Ca2Cu (Pnma): finding the strain along [100] under uniaxial stress that gives a chosen volume per atom

For Ca2Cu (Pnma) I wanted the strain along [100] under uniaxial stress at which the volume per atom reaches 30.406 Å³, within 0.020 Å³. I searched for it with PET-OMat-S calculations in UPET. The settings are limited to 0, +1.2, +2.4 and +3.6 %, so any run has to use one of them.

The first run, at +1.2 %, gave 30.261 Å³. At this point the result was too low. It is known that stretching a crystal usually gives it more volume, and that told me which side to search on. The next setting was +2.4 %, with a result of 30.411 Å³. Since this lies within the tolerance, no further runs were needed. The search took two runs in total. Exactly 30.406 Å³ would be reached at about +2.36 %, by interpolation between the runs.